In this exercise we search among 12 crystals that contain nickel for one whose density of states near the Fermi level is 0.94 states/eV per atom within 0.04 states/eV per atom. Each candidate is calculated in turn with PBE in VASP. For each candidate, the volume per atom has been calculated before, and we gather these values in the table below.

| candidate | structure | volume per atom (Å³) |
|---|---|---|
| Ni2PdPt | P4/mmm | 13.3 |
| CaNi2As2 | I4/mmm | 16.8 |
| Al2CoNiRu | I4mm | 12.9 |
| Mn3Ni3Ge2 | Amm2 | 12.0 |
| Fe2CoNi | Imm2 | 11.3 |
| Mn2Al4GaNi | Pmmm | 13.7 |
| Ni3Pd3Sn2 | Pmm2 | 14.9 |
| Ni3Cu | Cmmm | 11.2 |
| MnFeCo2Ni4 | P-4m2 | 11.2 |
| NiS | rock salt | 13.3 |
| TiNbAl2Ni4 | P4/mmm | 13.1 |
| CoNiSi | half-Heusler | 12.8 |

For crystals that contain nickel, earlier results indicate that volume per atom and density of states near the Fermi level mostly run against each other. A larger volume per atom tends to mean a smaller value of density of states near the Fermi level, and we let this steer the search. For Mn2Al4GaNi, our first candidate, the result is 0.47 states/eV per atom. The value lies below the target, so the next candidate should have a smaller volume per atom. We take Fe2CoNi, with 11.3 Å³, and obtain 1.00 states/eV per atom. This is too high, so we turn to a crystal with a larger volume per atom: Mn3Ni3Ge2, whose volume per atom is 12.0 Å³. It gives 0.93 states/eV per atom. With this result the search ends, since the crystal matches the target of 0.94 states/eV per atom.